### Finding the biaxial strain in the (110) plane at which BaZrO3 (cubic perovskite) reaches a set mean nearest-neighbour distance

At which biaxial strain in the (110) plane does the mean nearest-neighbour distance of BaZrO3 (cubic perovskite) come to 2.2940 Å? The tolerance is 0.0007 Å. Runs are done with MACE-MPA-0+D3(BJ) in MACE. The choice is limited to -1, 0, +1 and +2 %. Runs at other settings are not possible.

First setting 0 %. The value comes out as 2.2919 Å. Stretching a crystal usually moves its atoms apart. The value so far is too low. So +2 % is tried next. It gives 2.2959 Å. The last two points on a straight line give about +1.0 % for the target. The run goes to +1 %, the nearest option, and gives 2.2937 Å. This is within the tolerance. The search ends here.